I looked for the biaxial strain in the (0001) plane at which MgS (P6_3mc) has a strain normal to the plane of -1.184 %, within 0.200 %. The runs used LDA in VASP 6.6.1. The calculations can only be done at -2.4, -1.2, +1.2 and +2.4 %, so those are the values to pick from.

The first run, at -2.4 %, gave 2.248 %. The value is too high. From physics, a crystal that is stretched in a plane usually gets thinner across it. So the next run uses -1.2 %. The result is 1.137 %. From the last two runs, a linear estimate gives roughly +1.3 %. So I ran +1.2 %, the nearest setting. That gave -1.181 %. This lies within the tolerance of the target. The search took three runs.

This table sums up the runs above, in order.

```
strain (%),normal strain (%)
-2.4,2.248
-1.2,1.137
1.2,-1.181
```